Here the question is which crystal among 12 crystals that contain aluminium reaches a shear modulus of 61 GPa, within 4 GPa. We calculate the shear modulus candidate by candidate with SevenNet-l3i5 in SevenNet. From earlier calculations we know the formation energy of each candidate, and these values are collected in the table that follows.

```
candidate              formation energy (eV/atom)
Y3Al4GaO12 (R3)                           -3.0158
Ta4AlTe8 (F-43m)                          -0.3698
Al3AsPN (P3m1)                            -0.5462
Al5Cu2Ag2Rh (Cm)                          -0.2932
La3AlO6 (Amm2)                            -3.2611
YSc4AlN6 (C2)                             -1.6899
Hf3Nb3Al6C10 (P-3m1)                      -0.5004
CaLiAlAu (F-43m)                          -0.4356
Al2Ga2InSbAs4 (Cm)                        -0.3224
BaAl2Ga2 (C2/m)                           -0.3794
Al2Co2Pt (I4/mmm)                         -0.6433
ZnAlAu (half-Heusler)                     -0.2991
```

We can guide the search with a trend seen in earlier results for crystals that contain aluminium: where the formation energy is higher, the shear modulus is mostly lower.

Our first choice is Al3AsPN. Its shear modulus is 28 GPa.

That falls short of the target, so we move to YSc4AlN6, which has a lower formation energy of -1.6899 eV/atom. The calculation gives 125 GPa.

A straight line through the last two results puts the target at a formation energy of about -0.9353 eV/atom. Of the candidates left, Al2Co2Pt is closest, at -0.6433 eV/atom. It gives 59 GPa.

Al2Co2Pt meets the target of 61 GPa with 59 GPa, after three runs.